### Setting the uniaxial stress of Si2SnO6 (C2) by strain along [100] under uniaxial stress

At which strain along [100] under uniaxial stress does the uniaxial stress of Si2SnO6 (C2) come to -0.67 GPa, within 0.07 GPa? Calculations with LDA in VASP answer this. Only the settings -2, -1, +1 and +2 % can be run.

The search starts at +1 %, which gives 0.34 GPa. Status: too high. Because more stretching needs more tensile stress, the search moves to -2 %, which yields -0.62 GPa. -0.62 GPa at -2 % is within tolerance. The search is complete.